## Search among crystals that contain indium by elastic constant C44

This section searches 13 crystals that contain indium for one with an elastic constant C44 of 93.67 GPa, within 3.00 GPa, calculating one candidate at a time with MACE-MPA-0 in MACE. Earlier calculations give the following values of formation energy for the candidates.

| candidate | structure | formation energy (eV/atom) |
|---|---|---|
| YScIn2O6 | R3 | -2.6816 |
| In2AsP | I-42d | -0.2459 |
| AlIn2TlSb4 | P-4m2 | -0.0616 |
| GaIn3Cu4O8 | P-3m1 | -1.2932 |
| Al3In3As4N2 | P3m1 | -0.2029 |
| AlIn4SbP4 | I-4 | -0.2635 |
| InAu6Sn | P-6m2 | -0.0870 |
| MgZnIn4O8 | F-43m | -1.8461 |
| Mg2Ga3InO8 | R-3m | -2.1991 |
| YAlIn2N4 | I4/mmm | -0.5057 |
| InCu2Au2Sb | I4mm | -0.0649 |
| Sc2Al5InO12 | R3 | -3.0507 |
| In3BiO6 | R3 | -1.6101 |

Among crystals that contain indium, a higher formation energy has mostly gone with a lower elastic constant C44 in earlier results, and the search uses this as a guide.

1. The search begins with Mg2Ga3InO8, which gives 62.76 GPa.
2. The next candidate, Sc2Al5InO12, has a lower formation energy (-3.0507 eV/atom), as the last result was too low. It gives 95.66 GPa.

That is close enough to 93.67 GPa, so the search stops after two runs.